This memo records a search for the pressure at which GaIn5As3N3 (P3m1) reaches a volume per atom of 15.916 Å³, give or take 0.100 Å³. All runs use r2SCAN in VASP 6.6.1. Only the following settings can be run: 0, 5, 10 and 20 GPa.

A first calculation at 20 GPa yields 14.831 Å³. It is known that pressure lowers the volume per atom. The value I have is too low, so I stepped to 10 GPa on the appropriate side and obtained 15.712 Å³. Closer, but still short of the target. Going further, to 5 GPa, gives 16.290 Å³. I found no setting that works. 5 GPa and 10 GPa are adjacent settings whose results bracket 15.916 Å³, yet both miss it by more than the tolerance. The nearer one is 10 GPa, at 15.712 Å³. Linear interpolation puts the target at roughly 8.2 GPa.

The table below lists every run described above, in the order I made them.

\begin{tabular}{lr}
\hline
pressure (GPa) & volume per atom (Å³) \\
\hline
20 & 14.831 \\
10 & 15.712 \\
5 & 16.290 \\
\hline
\end{tabular}